# The volume per atom of NiCu2Ag3Sn2 (Pm) as a function of biaxial strain in the (001) plane

My aim in this section is to find the biaxial strain in the (001) plane at which NiCu2Ag3Sn2 (Pm) attains a volume per atom of 15.79 Å³, to within 0.04 Å³. The calculations were done with PBEsol, using VASP. Calculations are available only at the following settings: 0, +1.5, +3 and +4.5 %.

A first calculation at +3 % yields 16.29 Å³.

The search has so far produced a value that is too high. As stretching a crystal usually gives it more volume, the setting to try next is +1.5 %. Its result is 16.03 Å³.

Drawing a straight line through the two most recent points, I expect the target at about +0.1 %. The nearest setting I can use is 0 %, giving 15.81 Å³.

That is close enough to 15.79 Å³, and the search is complete.